This entry records the search for a crystal, among 11 crystals that contain platinum, with a c-axis phonon-limited resistivity at 300 K of 5.82 μΩ cm, within 0.90 μΩ cm. The c-axis phonon-limited resistivity at 300 K is calculated with PBEsol in the unnamed plane-wave code, one candidate at a time. Previous calculations give the following values of the Drude plasma energy for the candidates.

| candidate | structure | Drude plasma energy (eV) |
|---|---|---|
| Pt3Ir | P-6m2 | 6.8 |
| PtRu2 | P-62m | 5.7 |
| AgPt3 | I4/mmm | 5.3 |
| Cu3AgPt2 | P3m1 | 6.9 |
| Al2PtMo | P4/mmm | 4.7 |
| Al3NiPtRh | P4mm | 5.4 |
| PtRh | P-3m1 | 7.1 |
| PtRh | P4/mmm | 9.2 |
| LaGa3Pt | I4mm | 4.5 |
| Pt2Ge | I4/mmm | 7.0 |
| Al3NiPtIr | P4mm | 5.3 |

Earlier results for crystals that contain platinum show that those with a higher Drude plasma energy mostly have a lower c-axis phonon-limited resistivity at 300 K. This trend guides the choice of the next candidate.

The search begins with AgPt3, for which the calculated c-axis phonon-limited resistivity at 300 K is 23.36 μΩ cm. That is too high, so the next candidate has a higher Drude plasma energy: PtRh (P-3m1), at 7.1 eV. It gives 15.65 μΩ cm. Too high, so PtRh (P4/mmm) is tried next, with a higher Drude plasma energy of 9.2 eV. Its result is 5.77 μΩ cm. This is close enough to the target of 5.82 μΩ cm, and the search concludes with this crystal after three runs.